# Finding the biaxial strain in the (100) plane that gives GaAlN2 (Pmn2_1) its wanted density

The aim is to find the biaxial strain in the (100) plane at which GaAlN2 (Pmn2_1) attains a density of 4.438 g/cm³, to within 0.020 g/cm³. Calculations with MACE-MPA-0 in MACE provide the answer. Runs are available at -3, -1.5, 0, +1.5 and +3 % and at no other settings.

A first run at 0 % returns 4.630 g/cm³. The search now has a value that is too high. Because stretching a crystal usually lowers its density, it turns to +1.5 %, and this run produces 4.530 g/cm³.

A straight line through the last two runs reaches the target at about +2.9 %. The nearest available setting is +3 %, and it gives 4.428 g/cm³. That meets the target: at +3 %, the result is 4.428 g/cm³, after three runs in all.